A target substitution energy among iodine-doped crystals

The search covers 16 iodine-doped crystals. For each candidate, MACE calculates the substitution energy with MACE-MPA-0+D3(BJ). The target is 0.29 eV, with a tolerance of 0.05 eV.

The table below gives the known change in volume per atom of each candidate. The values are taken from earlier calculations.

| candidate | crystal structure | defect | change in volume (%) |
|---|---|---|---|
| WMoSe2S2 | P3m1 | I-doped, cell of 24 atoms | 3.060 |
| LaBr3 | P6_3/m | I-doped, cell of 24 atoms | 1.525 |
| WTeSe | P6_3mc | I-doped, cell of 24 atoms | 1.232 |
| Zr2Hf3SeS9 | Cm | I-doped, cell of 30 atoms | 3.580 |
| GaInSeS | R3m | I-doped, cell of 28 atoms | 0.097 |
| Bi3SbTe5Se | R3m | I-doped, cell of 40 atoms | 1.709 |
| HfSnSe4 | P-3m1 | I-doped, cell of 24 atoms | 2.248 |
| Sb2Se3 | Pnma | I-doped, cell of 40 atoms | 1.595 |
| Bi2Te2S | R-3m | I-doped, cell of 35 atoms | 0.841 |
| W3MoSe5S3 | P3m1 | I-doped, cell of 36 atoms | 1.441 |
| ZrHfSe4 | P-3m1 | I-doped, cell of 36 atoms | 1.497 |
| ZrHf2Se6 | P-3m1 | I-doped, cell of 36 atoms | 1.894 |
| ZrHf3Se3S5 | Pm | I-doped, cell of 24 atoms | 3.096 |
| ScSbTeSe2 | R3m | I-doped, cell of 35 atoms | 1.282 |
| Ga3InTeSe3 | P3m1 | I-doped, cell of 32 atoms | -0.218 |
| CuBS2 | I-42d | I-doped, cell of 32 atoms | 3.565 |

Earlier results for iodine-doped crystals show that those with a larger change in volume per atom mostly have a higher substitution energy. This guides the choice of candidates.

1. The first calculation is for I-doped ZrHfSe4. The substitution energy is -0.22 eV.
2. The result lies below the target. The search moves to a larger change in volume per atom. The next candidate is I-doped HfSnSe4, with 2.248 %. It yields 0.09 eV.
3. The linear estimate through the last two points is a change in volume per atom of about 2.733 %. No remaining candidate matches it exactly. I-doped WMoSe2S2 is nearest, at 3.060 %, and gives 0.84 eV.

No crystal meeting the target of 0.29 eV was found. The search rule and the computed results narrow the change in volume per atom to the range from 2.248 % to 3.060 %. None of the candidates not yet computed lies within that range. The closest computed value was 0.09 eV, for I-doped HfSnSe4.